## Searching crystals of four elements for a wanted density of states near the Fermi level

Our task is to find, among 12 crystals of four elements, a crystal whose density of states near the Fermi level is 1.0 states/eV per atom, within 0.1 states/eV per atom. We use PBEsol in VASP and calculate one candidate after another.

Earlier calculations give us the mean nearest-neighbour distance of every candidate, listed here:

\begin{tabular}{lr}
\hline
candidate & mean nearest-neighbour distance (Å) \\
\hline
Ti3Ta2CuPt4 (P4mm) & 2.7450 \\
HfW2CN2 (P-3m1) & 2.1868 \\
FeNiBi2O6 (R3) & 2.0048 \\
TiCuAgW (P4mm) & 2.6572 \\
ZrNiRuSi2 (I-4m2) & 2.4331 \\
TaNb2CN2 (Immm) & 2.1793 \\
CaCoNiSn2 (I-4m2) & 2.6526 \\
Zn3Ge3B2C2 (P-6m2) & 2.0769 \\
Sc2GeTe2Se2 (R-3m) & 2.6576 \\
ZrV2PbO6 (Fm-3m) & 2.0529 \\
Sr2CuCl2O2 (I4/mmm) & 2.3990 \\
Sr2TaBiO6 (P4/mmm) & 2.2284 \\
\hline
\end{tabular}

To choose well, we use what earlier results show for crystals of four elements, namely that a larger mean nearest-neighbour distance mostly comes with a higher density of states near the Fermi level.

We start with Sr2CuCl2O2. Its density of states near the Fermi level comes out as 0.1 states/eV per atom. That is too low, so next we try a crystal with a larger mean nearest-neighbour distance: Ti3Ta2CuPt4, whose mean nearest-neighbour distance is 2.7450 Å. It gives 0.9 states/eV per atom. So this is the crystal we were looking for, and the search stops here after two runs.